Screening crystals that contain hafnium for a chosen volume per atom

Among 11 crystals that contain hafnium, one with a volume per atom of 18.446 Å³ is sought. The tolerance is 0.300 Å³. Candidates are calculated one after another with MACE-MPA-0 in MACE. For every candidate, the mean atomic mass is already known. It is given in the table below.

\begin{tabular}{lrr}
\hline
candidate & structure & mean atomic mass (u) \\
\hline
ZrHfCoNi3Si4 & P2 & 62 \\
HfAl3 & I4/mmm & 65 \\
Hf2FeCuO6 & R3 & 57 \\
HfAl & P4/mmm & 103 \\
Hf4CoIr3Sb4 & P-43m & 153 \\
HfCrAlN3 & I4mm & 50 \\
Y2HfTiO7 & C2/m & 47 \\
CaEuHfTiO6 & F-43m & 51 \\
Hf9W4S & P6\_3/mmc & 170 \\
HfTiCN & P4mm & 63 \\
HfTi2GeO8 & C222 & 40 \\
\hline
\end{tabular}

Among crystals that contain hafnium, a higher mean atomic mass mostly goes with a larger volume per atom. The search uses this to pick candidates.

The search starts with HfAl3. The result is 16.916 Å³. The value is below the target. The next candidate should have a higher mean atomic mass. HfAl has 103 u, and it gives 18.646 Å³. This is within the tolerance. This crystal is the one sought.